**Locating a crystal of required formation energy among crystals of space group R3m that contain nitrogen**

A crystal is sought among 10 crystals of space group R3m that contain nitrogen whose formation energy lies within 0.07 eV/atom of -0.77 eV/atom. The candidates are calculated in turn with LDA, run in VASP 6.6.1.

Earlier calculations have already determined the volume per atom of each candidate. These values are listed here.

| candidate | volume per atom (Å³) |
|---|---|
| TiMoCN | 9.6 |
| Hf2Mo2C3N | 10.8 |
| Sc3AlInN5 | 10.7 |
| AlIn3Sb3N | 26.4 |
| BN | 8.6 |
| ZnSiN2 | 10.2 |
| In4Sb2AsN | 27.0 |
| Zr2Hf2Ti3N7 | 10.4 |
| InBN2 | 10.2 |
| Sc2AlGa2N5 | 9.7 |

For crystals of space group R3m that contain nitrogen, earlier results indicate that a larger volume per atom mostly goes with a higher formation energy. The search uses this relation.

The search begins with Zr2Hf2Ti3N7, and the result is -2.16 eV/atom. The value is too low. Moving to a larger volume per atom, we calculate In4Sb2AsN, whose volume per atom is 27.0 Å³, and obtain 0.11 eV/atom. This is too high, so a crystal with a smaller volume per atom is taken next: Hf2Mo2C3N, with 10.8 Å³. It gives -0.77 eV/atom. Its result lies within the tolerance, so this is the crystal that was looked for.